We next determine the pressure that gives AlB2N3 (Amm2) a band gap of 3.47 eV, within 0.02 eV, through a series of HSE06@PBE calculations in GPAW. Before the calculations reported here, each structure was relaxed with PBE+D3(BJ). Runs are available at 0, 1, 2, 3 and 4 GPa and at no other settings.

A first run at 0 GPa returns 3.92 eV. Because the first run was already at a limit of the range and came out too high, the remaining choices all fall on one side. 2 GPa was next in line and produced 3.66 eV.

The linear estimate based on the last two runs is about 3.5 GPa. Running at 3 GPa, the nearest setting on offer, gives 3.56 eV. Following a straight line through the two most recent runs, we expect the target around 3.9 GPa. At 4 GPa, the nearest available setting, we obtain 3.47 eV. The result falls within the tolerance, so this setting is the one we keep.